### Selecting from crystals that contain arsenic by c-axis lattice thermal conductivity at 300 K

Calculations with PET-OMat-S in UPET were run on 14 crystals that contain arsenic, one at a time, to find one whose c-axis lattice thermal conductivity at 300 K reached 125 W/(m K) within 5 W/(m K). Listed below is the mean atomic mass of each candidate, known in advance.

| candidate | structure | mean atomic mass (u) |
|---|---|---|
| AlGa2SbAs2 | P3m1 | 73.01 |
| GaAl3As4 | I-42m | 56.29 |
| AlGa2As3 | I-4m2 | 65.20 |
| Ga2SbAs | P3m1 | 84.03 |
| AlGaInAs3 | P3m1 | 72.72 |
| BAs | R-3m | 42.87 |
| Al7Sb2As2P3 | R3m | 48.23 |
| Ga2BSbAs2 | P3m1 | 70.31 |
| BaLiAs | P-6m2 | 73.06 |
| HgAs2O6 | P-31m | 49.60 |
| B2SbAs | R3m | 54.58 |
| GaAl3As4 | P3m1 | 56.29 |
| GaIn3As4 | P3m1 | 89.23 |
| Al4As3P | R3m | 45.46 |

For crystals that contain arsenic, earlier results showed mean atomic mass and c-axis lattice thermal conductivity at 300 K moving in opposite directions: where the mean atomic mass was higher, the c-axis lattice thermal conductivity at 300 K was mostly lower. The candidates were chosen accordingly.

First candidate: Ga2BSbAs2. Its c-axis lattice thermal conductivity at 300 K came out as 23 W/(m K). Since the value was too low, the next candidate needed a lower mean atomic mass. BAs, at 42.87 u, was run and gave 128 W/(m K). The value fell within the tolerance, so the search ended with this crystal.